Here we want to know what biaxial strain in its plane brings the mean nearest-neighbour distance of BiCl3 (single layer) to 2.713 Å, within a tolerance of 0.001 Å. Each step is a calculation with PBEsol using VASP. In this tutorial, the only settings we can run are -2.4, -1.2, 0, +1.2 and +2.4 %.

Our first try is at 0 %, and it gives 2.721 Å.

So far the value is too high. Since stretching a crystal usually moves its atoms apart, the next setting should lie on the side this points to, so we try −2.4 %. It gives 2.713 Å. We are now within the tolerance, which ends the search after two runs.